# Determination of the biaxial strain in the plane normal to [001] that yields a target shortest interatomic distance in CdSe (zinc blende)

At which biaxial strain in the plane normal to [001] does the shortest interatomic distance of CdSe (zinc blende) attain 2.626 Å, within a tolerance of 0.001 Å? This question is addressed by PBEsol calculations in the unnamed code. In the present work, only the settings -3, -2.5, -1.5, -0.5, 0, +0.5, +1.5, +2, +2.5 and +3 % were accessible to calculation.

At +3 %, the first result is 2.648 Å. The current value is too high. As stretching a crystal usually moves its atoms apart, the appropriate next setting is +2 %, for which the calculation returned 2.643 Å. A straight line through the last two runs reaches the target at approximately -1.40 %. The nearest available setting, -1.5 %, gives 2.626 Å. The value thus meets the target of 2.626 Å within the stated tolerance, and the search ends here after three runs.